The elastic constant C44 of crystals of space group I-4m2 and the choice of a candidate

One at a time, candidates from 13 crystals of space group I-4m2 are calculated with PET-OMAD-S in UPET until one shows an elastic constant C44 of 39 GPa, within 2 GPa.

Earlier calculations give the mean nearest-neighbour distance of each candidate, as listed below.

| candidate | mean nearest-neighbour distance (Å) |
|---|---|
| Mg4CdS5 | 2.453 |
| AlIn2P3 | 2.461 |
| Cd3Te2S | 2.682 |
| Cd5Se4S | 2.603 |
| MgHg2Te3 | 2.803 |
| Ga2BSbAs2 | 2.340 |
| VMoC | 1.991 |
| Ge5Sn | 2.500 |
| In5Sb2P3 | 2.619 |
| SiGe5 | 2.428 |
| MgCd2Te3 | 2.800 |
| Zn3Te2S | 2.497 |
| Ge5C | 2.259 |

Since earlier results for crystals of space group I-4m2 mostly pair a larger mean nearest-neighbour distance with a lower elastic constant C44, the candidates are chosen accordingly.

1. The search starts with MgHg2Te3, which gives 12 GPa.
2. The value falls short of the target, so the search moves to a smaller mean nearest-neighbour distance, taking AlIn2P3 (2.461 Å). Its result is 44 GPa.
3. A straight line through the last two results suggests a mean nearest-neighbour distance near 2.514 Å. Ge5Sn, at 2.500 Å, is the nearest remaining candidate and yields 38 GPa.

The result agrees with 39 GPa within the tolerance, which identifies this crystal as the one sought.